The question is at which strain along [001] under uniaxial stress the uniaxial stress of TiGa5Co (P4/mmm) reaches 1.96 GPa, within 0.30 GPa. I answered it with rev-vdW-DF2 calculations in CP2K 2026.2. We can run the calculations at -2, -1, +1 and +2 % and at no other setting.

The first run is at +2 % and gives 2.57 GPa. So far the value is too high. The next setting follows from the fact that more stretching needs more tensile stress, which points to +1 %. Its result is 1.31 GPa. The search ends without a match. The results for +1 % and +2 %, which are adjacent settings, bracket 1.96 GPa, yet both miss the tolerance. Best is +2 % with 2.57 GPa, and interpolating linearly gives about +1.5 %.